## Tuning the volume per atom of Ti4B3C (Pm) by biaxial strain in the (001) plane

The aim is to find the biaxial strain in the (001) plane at which Ti4B3C (Pm) has a volume per atom of 10.11 Å³ to within 0.02 Å³. Each run is a PET-OMAD-S calculation in UPET 0.3.1. No settings other than 0, +0.8, +1.6 and +2.4 % can be run.

A first calculation at +1.6 % returns 10.24 Å³.

Because stretching a crystal usually gives it more volume, a value that is too high points to +0.8 % as the next setting. That run gives 10.11 Å³.

This is within the tolerance, so the search ends after two runs.